Which of 16 crystals that contain silicon has a minimum direct gap of 1.2 eV, within 0.2 eV? We calculate the minimum direct gap with PBE+D3(BJ) in SIESTA 5.4.2, one candidate at a time. We start from the volume per atom of each candidate, which earlier calculations provide. The values are collected below.

| candidate | structure | volume per atom (Å³) |
|---|---|---|
| SiC | zinc blende | 10.43 |
| SiPbC2 | P3m1 | 14.35 |
| SiP2O7 | P6_3/m | 11.60 |
| CaCdSi2O6 | C2/c | 12.22 |
| SiS2 | Ibam | 22.91 |
| SiS2 | I-42d | 20.80 |
| MgSiN2 | P3m1 | 10.95 |
| Hg6Si2O7 | C2/m | 16.49 |
| SiS2 | P2_1/c | 21.65 |
| LiAlSi2N4 | I-4 | 9.68 |
| Na2BeSiO4 | Pc | 10.69 |
| SiSe2 | P6_222 | 31.91 |
| SrGaSiH | P3m1 | 18.38 |
| SiSnC2 | P3m1 | 13.31 |
| SiS2 | CdI2 type | 17.72 |
| SiC | wurtzite | 10.44 |

Among crystals that contain silicon, earlier results show the minimum direct gap mostly falling as the volume per atom rises: a larger volume per atom usually means a smaller minimum direct gap. This guides the search. For LiAlSi2N4, our first candidate, the calculation gives 3.6 eV. The value is too high, so we choose SrGaSiH, which has a larger volume per atom of 18.38 Å³. The calculation gives 1.1 eV. The result is within the tolerance, and this crystal is the one the search was after.